### Tuning the volume per atom of Zn2TeSe (R3m) through the biaxial strain in the (0001) plane

At which biaxial strain in the (0001) plane does the volume per atom of Zn2TeSe (R3m) come to 25.5 Å³, within 0.1 Å³? This is answered with calculations using PBEsol in Quantum ESPRESSO. The choice is limited to -2.4, -1.2, 0, +1.2 and +2.4 %, because runs were possible only at these settings.

Starting at 0 % gives a value of 25.1 Å³.

Up to this point the value was too low. It is known that stretching a crystal usually gives it more volume, so the search moved to +2.4 % and obtained 25.9 Å³.

A linear estimate based on the last two runs points to about +1.2 %. We therefore run at +1.2 %, the closest available setting, and obtain 25.5 Å³.

The difference from the target is within the tolerance, and the search was complete after three runs.